Setting the density of Al5CuWMo (P4/mmm) by way of the biaxial strain in the (001) plane

The target for Al5CuWMo (P4/mmm) is a density of 6.837 g/cm³, within 0.020 g/cm³. The setting to find is the biaxial strain in the (001) plane, and PBE calculations in VASP are used for it. Calculations can be done at -1.6, -0.8, 0, +0.8 and +1.6 % and at no other setting.

At 0 %, the result is 6.709 g/cm³. We are too low at the moment. Since stretching a crystal usually lowers its density, -0.8 % is the sensible next step. It comes out at 6.795 g/cm³. That was the right way, though not far enough. A run further on, at -1.6 %, gives 6.883 g/cm³. The search ends without a match. The target of 6.837 g/cm³ falls between the results for -1.6 % and -0.8 %, two neighbouring settings, and neither result is close enough. -0.8 % comes nearest with 6.795 g/cm³. Interpolating linearly puts the target at about -1.18 %.